Finding the biaxial strain in the (100) plane that gives Zn5CdS6 (Cm) a chosen density

The question: at which biaxial strain in the (100) plane does the density of Zn5CdS6 (Cm) reach 4.081 g/cm³, within 0.008 g/cm³? Calculations with PBE in VASP answer it. Only the settings 0, +0.8, +1.6 and +2.4 % are open to us.

We begin at +0.8 %. The result is 4.102 g/cm³. So far the value is too high. We know that stretching a crystal usually lowers its density. The search therefore moves to +2.4 %. The result is 4.026 g/cm³. A linear estimate from the last two runs points to about +1.24 %. The closest setting we can use is +1.6 %. The result there is 4.064 g/cm³. No available setting meets the target of 4.081 g/cm³. The neighbours +0.8 % and +1.6 % bracket it. Both results miss by more than the tolerance. The nearer one is +1.6 %, at 4.064 g/cm³. Between the two, a straight line crosses the target near +1.24 %.